This search looked among 12 crystals of space group P-4m2 for one with an elastic constant C44 of 24.1 GPa, within 2.0 GPa, calculating one candidate after another with PET-OMAD-S in UPET 0.3.1.

For each candidate the mean nearest-neighbour distance was known from earlier calculations, as listed in the following table.

| candidate | mean nearest-neighbour distance (Å) |
|---|---|
| GaIn3As2N2 | 2.27 |
| GaAlSb2 | 2.65 |
| AlTlSb2 | 2.73 |
| Cd3HgTe4 | 2.81 |
| SiGe3 | 2.42 |
| Ga3InB2P6 | 2.21 |
| Zn2TeS | 2.43 |
| Mg3HgS4 | 2.46 |
| In2PN | 2.29 |
| SnC3 | 1.79 |
| ScAl2Ga3N6 | 1.94 |
| Ga3AlAs4 | 2.45 |

For crystals of space group P-4m2, a larger mean nearest-neighbour distance had mostly gone with a lower elastic constant C44 in earlier results, and this was used to decide which candidate to try. First, SiGe3 was calculated: 53.0 GPa. Too high, so the search moved to a larger mean nearest-neighbour distance, choosing AlTlSb2 at 2.73 Å. It gave 25.8 GPa. This one fell within the tolerance and was taken as the result of the search for 24.1 GPa.